This study identifies, by calculation, the pressure required for the lattice parameter b of YGaIn2N4 (Pm) to equal 3.532 Å within 0.003 Å. All runs use MACE-MPA-0 as implemented in MACE. The search is restricted to the discrete settings 0, 1.5, 3 and 6 GPa.

Starting at 0 GPa, we obtain 3.567 Å.
The result to date is too high. It is established that pressure usually shortens the lattice parameters, so the search continues with 3 GPa, for which a value of 3.534 Å is obtained.
As this matches 3.532 Å within the tolerance, the procedure is complete after two runs.